The exercise asked which of 9 crystals that contain sulfur had a band gap of 2.824 eV, within 0.080 eV. The band gap was calculated with G0W0@PBEsol in VASP, one candidate at a time. All crystal structures had been relaxed beforehand with PBE.

The mean atomic mass of each candidate was already known and was listed in the table below.

| candidate | structure | mean atomic mass (u) |
|---|---|---|
| Li8Se3S | Pm-3m | 27.0 |
| Li4SeS | P4/mmm | 23.1 |
| RbLiSO | P3m1 | 35.1 |
| ScCuS2 | P3m1 | 43.2 |
| Zn2SeS | P-4m2 | 60.4 |
| Mg2SeS | P-4m2 | 39.9 |
| Li8SeS3 | Pm-3m | 19.2 |
| CsLiSO | P3m1 | 47.0 |
| CaTiSO2 | P3m1 | 30.4 |

The choice was guided by earlier results for crystals that contain sulfur: among them, a higher mean atomic mass mostly came with a smaller band gap.

1. A first run was made for CsLiSO, giving 2.444 eV.
2. Since the value was below the target, the search moved to a lower mean atomic mass with ScCuS2, at 43.2 u, which gave 1.833 eV.
3. The result for ScCuS2 moved away from the target, against the rule of thumb, so mean atomic mass was not all that counted. The search went on. Since the value was below the target, the search moved to a lower mean atomic mass with CaTiSO2, at 30.4 u, which gave 2.841 eV.

The value was close enough to 2.824 eV, and the search stopped with this crystal.